## Finding the strain along [110] under uniaxial stress at which B2AsN (P-4m2) reaches a set volume per atom

Question: which strain along [110] under uniaxial stress gives B2AsN (P-4m2) a volume per atom of 9.517 Å³, within 0.020 Å³? It is answered by runs with r2SCAN in GPAW. Results can be obtained for -3, -1.5, 0, +1.5 and +3 %, and for no other settings.

A first calculation at -3 % yields 9.387 Å³. The value so far is too low. Since stretching a crystal usually gives it more volume, the next setting is 0 %, which gives 9.560 Å³. The runs at -3 % and 0 % bracket the target. A run at -1.5 %, between them, gives 9.472 Å³. Between the neighbouring settings -1.5 % and 0 % the result passes the target of 9.517 Å³, yet both miss the tolerance. So the search ends without a match. 0 % comes closest with 9.560 Å³, and a straight line between the two points gives about -0.7 % for the target.

All runs described above are listed below in the order in which they were made.

\begin{tabular}{lr}
\hline
strain (\%) & volume per atom (Å³) \\
\hline
-3 & 9.387 \\
0 & 9.560 \\
-1.5 & 9.472 \\
\hline
\end{tabular}